Which of 13 films that contain silicon has a work function of 4.2 eV, within 0.1 eV, is determined by calculating the work function for one candidate at a time with LDA in VASP. Values of mean nearest-neighbour distance from earlier calculations are available for all candidates. They are given below.

| candidate | crystal structure | film | mean nearest-neighbour distance (Å) |
|---|---|---|---|
| NiPtSi2(110) | P4mm | 4.6 Å | 2.322 |
| TiSiGe(010) | Fdd2 | 6.4 Å | 2.572 |
| NiPdSiGe(010) | Pmc2_1 | 5.9 Å | 2.327 |
| PtIrSi2(100) | – | 7 Å, Ir at the surface | 2.339 |
| TiTaSi4(110) | F222 | 4.1 Å | 2.490 |
| WMoSi4(100) | C2/m | 15.6 Å | 2.549 |
| SrCuAgSi(11-20) | R3m | 8.4 Å | 2.565 |
| In4Au3Si2(111) | – | 11 Å, Si at the surface | 2.781 |
| Si2Sn(110) | I4_1/amd | 5.2 Å | 2.436 |
| CoNiSi4(11-20) | R-3m | 5.6 Å | 2.276 |
| CoNi2Si6(100) | Immm | 7.5 Å | 2.290 |
| Co3Ni2Si10(100) | C2/m | 10.8 Å | 2.258 |
| NaAlSi(100) | P4/nmm | 10.2 Å | 2.674 |

For films that contain silicon, earlier results indicate that the work function is mostly smaller where the mean nearest-neighbour distance is larger. Candidates are chosen accordingly. The first candidate is WMoSi4(100), with a calculated work function of 4.6 eV. A larger mean nearest-neighbour distance is sought because the last value is too high. The candidate NaAlSi(100) (2.674 Å) is taken and gives 3.8 eV. A straight-line estimate through the last two results gives a mean nearest-neighbour distance of about 2.611 Å. The nearest remaining candidate, TiSiGe(010) at 2.572 Å, yields 4.2 eV. The target of 4.2 eV is met, so this is the crystal that was looked for.